Determination of the strain along [110] under uniaxial stress at which CdTe (zinc blende) reaches a specified volume per atom

At which strain along [110] under uniaxial stress does the volume per atom of CdTe (zinc blende) come to 33.81 Å³, to within 0.01 Å³? Calculations with PBEsol+D3 in SIESTA 5.4.2 are used to answer this. Calculations are available only at the following settings: -1.6, -0.8, 0, +0.8 and +1.6 %.

The search begins at −0.8 %, where the result is 33.61 Å³. So far the result is too low. It is known that stretching a crystal usually gives it more volume. The search therefore moves to 0 %, which yields 33.68 Å³. The straight line defined by the last two runs meets the target at approximately +1.49 %. The next run is therefore made at +1.6 %, the nearest available setting, giving 33.81 Å³. This is close enough to the target of 33.81 Å³ to satisfy the tolerance. The search therefore ends, having required three runs.